Calculations with PBEsol+D3 in SIESTA 5.4.2 are used to find the pressure that gives ZnSiN2 (R3m) a mean nearest-neighbour distance of 1.7689 Å, with a tolerance of 0.0010 Å. Runs are available at 0, 3, 6 and 9 GPa and at no intermediate or further settings.

A first run at 9 GPa results in 1.7568 Å. It is known that pressure usually brings the atoms closer together. With the current value too low, this points to 6 GPa as the next setting. The run gave 1.7630 Å. A linear estimate based on the last two runs gives 3.1 GPa. This is rounded to the nearest available setting, 3 GPa, which gives 1.7695 Å. This meets the target within the tolerance. The search stops here, with three runs made in total.